The question: which of 15 films that contain mercury has a minimum direct gap of 2.5 eV, within 0.1 eV? The minimum direct gap is calculated with r2SCAN in VASP, for one candidate at a time.

Earlier calculations give the mean nearest-neighbour distance of each candidate. They are listed below.

```
candidate	crystal structure	film	mean nearest-neighbour distance (Å)
CdHgTeS(11-20)	R3m	8.9 Å	2.588
Zn5HgTe6(010)	Cm	6.5 Å	2.623
MgHgTe2(11-20)	R3m	6.9 Å	2.765
CdHgS2(11-20)	R3m	4.1 Å	2.466
ZnHgTeSe(11-20)	R3m	6.4 Å	2.545
MgHg2Te3(100)	I-4m2	9.2 Å	2.773
MgCdHgTe3(010)	Imm2	6.9 Å	2.779
MgHgTeSe(11-20)	R3m	6.7 Å	2.628
Cu2HgI4(101)	I-42m	5.4 Å	2.553
Cd2HgS3(11-20)	P3m1	4.1 Å	2.465
Cd5HgS6(010)	Cm	18.9 Å	2.518
MgBeHgS3(11-20)	P3m1	5.8 Å	2.235
MgHg2S3(11-20)	P3m1	8.2 Å	2.445
CdHg2Te3(11-20)	P3m1	9.2 Å	2.778
CdHgSeS(11-20)	R3m	4.2 Å	2.504
```

Earlier results for films that contain mercury show a pattern. Those with a larger mean nearest-neighbour distance mostly have a smaller minimum direct gap. This guides our choice.

Our first choice is Zn5HgTe6(010). The calculation gives 2.0 eV.

Too low. The next candidate should have a smaller mean nearest-neighbour distance. We take Cd2HgS3(11-20) (2.465 Å), which gives 2.1 eV.

The result is below the target. We move to MgBeHgS3(11-20), with a smaller mean nearest-neighbour distance of 2.235 Å. Its result is 2.5 eV.

This crystal meets the target of 2.5 eV. The search is complete.